This section searches 8 crystals of space group R3m for one whose density of states near the Fermi level equals 0.389 states/eV per atom, allowing a deviation of 0.020 states/eV per atom. Each candidate is calculated separately in the unnamed code with r2SCAN. Previous calculations have established the mean nearest-neighbour distance of each candidate. The table below presents these values.

| candidate | mean nearest-neighbour distance (Å) |
|---|---|
| BaPbO3 | 2.3234 |
| VSiC2 | 1.9050 |
| TiN | 2.0920 |
| Ga2In2AsN3 | 2.0636 |
| NbSiC2 | 1.9600 |
| Ga2In2Sb3As | 2.6647 |
| Si3C | 2.0228 |
| WSiC2 | 1.9301 |

Among crystals of space group R3m, a larger mean nearest-neighbour distance has generally been found to accompany a lower density of states near the Fermi level in earlier results. The selection of candidates is guided accordingly.

The calculation for VSiC2, taken first, gives 0.488 states/eV per atom. The result is above the target, which points to a crystal with a larger mean nearest-neighbour distance. For Ga2In2AsN3, with a mean nearest-neighbour distance of 2.0636 Å, the value obtained is 0.063 states/eV per atom. The straight line defined by the last two results reaches the target at a mean nearest-neighbour distance of approximately 1.9419 Å. The next calculation is therefore made for WSiC2, whose mean nearest-neighbour distance of 1.9301 Å is closest, and gives 0.382 states/eV per atom. This crystal is therefore the one that was sought, and the search ends after three runs.